For La4Y2O9 (R3), the biaxial strain in the (0001) plane giving a minimum direct gap of 3.995 eV within 0.006 eV is searched for, using PBEsol as implemented in SIESTA. The settings considered here are restricted to -1, -0.5, 0, +0.5 and +1 %.

The first run, at 0 %, yields 4.028 eV. As the value lies above the target and one run alone does not indicate the trend, +1 % is tried next, giving 3.957 eV. A straight line through the last two runs reaches the target at about +0.46 %. The nearest available setting, +0.5 %, gives 3.993 eV. The result is therefore sufficiently close to the target of 3.995 eV, and no further runs were needed.